# Matching a target volume per atom within crystals of three elements

The aim was to identify which of 12 crystals of three elements had a volume per atom of 14.8 Å³ within 0.8 Å³. Candidates were calculated one after the other with PET-OMAD-S in UPET 0.3.1. The mean atomic mass, already known for every candidate, is listed in the following table.

<table>
<tr><th>candidate</th><th>mean atomic mass (u)</th></tr>
<tr><td>TiWN (P3m1)</td><td>82</td></tr>
<tr><td>KCuTe (P6_3/mmc)</td><td>77</td></tr>
<tr><td>Cd2TeSe (C2)</td><td>108</td></tr>
<tr><td>ZnAl2Se4 (Aem2)</td><td>62</td></tr>
<tr><td>Cu7AgO4 (P2/m)</td><td>51</td></tr>
<tr><td>GaBiO3 (R3c)</td><td>65</td></tr>
<tr><td>KOs2O6 (Fd-3m)</td><td>57</td></tr>
<tr><td>Al2InN3 (I4/mmm)</td><td>35</td></tr>
<tr><td>TaRuW2 (F-43m)</td><td>162</td></tr>
<tr><td>Mg2AgAu (P4/mmm)</td><td>88</td></tr>
<tr><td>GaBiS3 (R3c)</td><td>75</td></tr>
<tr><td>Li2HgI4 (P-42m)</td><td>103</td></tr>
</table>

Earlier results for crystals of three elements showed that those with a higher mean atomic mass mostly had a larger volume per atom. This trend guided the choice of candidates. First, 35.1 Å³ was obtained for Li2HgI4. The result exceeded the target, so a candidate with a lower mean atomic mass was calculated next. For Al2InN3, with 35 u, the result was 9.9 Å³. A linear estimate from the last two results indicated a mean atomic mass of about 48 u. The nearest remaining candidate, Cu7AgO4 (51 u), yielded 13.0 Å³. The last two results, joined by a straight line, pointed to a mean atomic mass of about 60 u. Among those left, ZnAl2Se4 was closest at 62 u, and it gave 23.5 Å³. A straight line through the last two results placed the target at a mean atomic mass of about 53 u. Of the remaining candidates, KOs2O6 came closest, with 57 u, and gave 14.3 Å³. The candidate KOs2O6 met the target of 14.8 Å³ with 14.3 Å³, after five runs.